In this exercise we ask at which biaxial strain in the (0001) plane the Fermi velocity of Ru (hcp) reaches 7.200 ×10⁵ m/s, within 0.020 ×10⁵ m/s. We answer the question with PBEsol calculations in VASP 6.6.1. Only -3, -2, -1 and 0 % are available as settings for the runs, and any answer must be chosen from among them.

A first run at 0 % gives a value of 7.001 ×10⁵ m/s. Run one took an extreme setting and fell short. Settings on one side are all that is left. Trying -2 % gives 7.212 ×10⁵ m/s. This lies within the tolerance of the target, so the search ends here.